Finding the biaxial strain in the (11-20) plane that gives AlGaIn2O6 (P-6m2) the wanted static permittivity

Using VASP with PBEsol, I searched for the biaxial strain in the (11-20) plane at which the static permittivity of AlGaIn2O6 (P-6m2) comes to 11.20, within 0.04. For this check, the available settings are -2, -1, 0, +1 and +2 %, so the answer has to come from one of those.

Starting point 0 %, result 11.40.
The value is above the target, but one run says nothing about the slope. A second run at -2 % gives 11.10.
Drawing a straight line through the last two results puts the target near -1.3 %. I ran the nearest setting, -1 %, and got 11.19.
That is within the tolerance, so the search stops here.